Search over share of As replaced by N for InAs (zinc blende). Target lattice parameter a: 5.2630 Å within 0.0600 Å. Each run is a PBEsol calculation in VASP. The choice is limited to 0, 25, 50, 75 and 100 %. Runs at other settings are not possible.

The first run is at 50 %. It gives 5.5307 Å. This is too high. One run does not show which way to go, so a second run is made at 100 %. It gives 4.9890 Å.

The last two points on a straight line give about 75 % for the target. The run goes to 75 %, the nearest option, and gives 5.2618 Å. The value is within the tolerance. The target was 5.2630 Å. Runs made: three runs.

The table below gives every run described above, in order.

| share replaced (%) | a (Å) |
|---|---|
| 50 | 5.5307 |
| 100 | 4.9890 |
| 75 | 5.2618 |